# Finding the pressure that brings Mg (hcp) to a chosen basal-plane product of resistivity and mean free path

At which pressure does the basal-plane product of resistivity and mean free path of Mg (hcp) reach 10.052 ×10⁻¹⁶ Ω m², within 0.007 ×10⁻¹⁶ Ω m²? Calculations with RPBE in VASP answer this. We can compute the crystal only at 0, 0.5, 1 and 1.5 GPa.

At 0 GPa, the calculation returns 9.943 ×10⁻¹⁶ Ω m². The search starts at an extreme setting, and the value there is too low. That leaves only one direction to go. Setting 1 GPa comes next and yields 10.055 ×10⁻¹⁶ Ω m². This one is within the tolerance, and the search finishes.